In this search, the setting that changes is the pressure, and the goal is a maximum atomic spin moment of 0.63 μB for NiSnPF (P4/mmm), within 0.01 μB. All runs use PBEsol in GPAW 26.7.0. Before these calculations, each structure was relaxed with another method, PBE. Only the following settings can be computed: 0, 4, 8 and 12 GPa.

The search opens at 0 GPa, with a result of 0.69 μB. The first run already used a setting at one end of the available range, and its result came out too high. That leaves only settings on one side to try, so the next run uses 4 GPa. It gives 0.66 μB. Following a straight line through the latest two runs leads to roughly 8.0 GPa. At 8 GPa, the closest setting, the value is 0.63 μB. That result lies within the tolerance, and the search ends here, after three runs.

Taken together, the runs described above look like this, listed in the order they were performed.

<table>
<tr><th>pressure (GPa)</th><th>max. spin moment of an atom (μB)</th></tr>
<tr><td>0</td><td>0.69</td></tr>
<tr><td>4</td><td>0.66</td></tr>
<tr><td>8</td><td>0.63</td></tr>
</table>